**Control of the mean nearest-neighbour distance of MgZnSe2 (R3m) by biaxial strain in the (10-10) plane**

Calculations with HSE06 in the unnamed code were used to find the biaxial strain in the (10-10) plane at which MgZnSe2 (R3m) has a mean nearest-neighbour distance of 2.522 Å, within 0.001 Å. Calculations are available only at 0, +0.8, +1.6 and +2.4 %.

A first calculation at 0 % yielded 2.502 Å. So far the result is too low. It is known that stretching a crystal usually moves its atoms apart. The search therefore moves to +1.6 %. There the value is 2.516 Å. A straight line through the last two runs reaches the target at about +2.29 %. The nearest available setting is +2.4 %, which gave 2.523 Å. This lies within the tolerance of the target value. No further runs are needed.

A complete record of the runs, in the order in which they were made, is given in the table below.

```
strain (%)  mean nearest-neighbour distance (Å)
0                                         2.502
1.6                                       2.516
2.4                                       2.523
```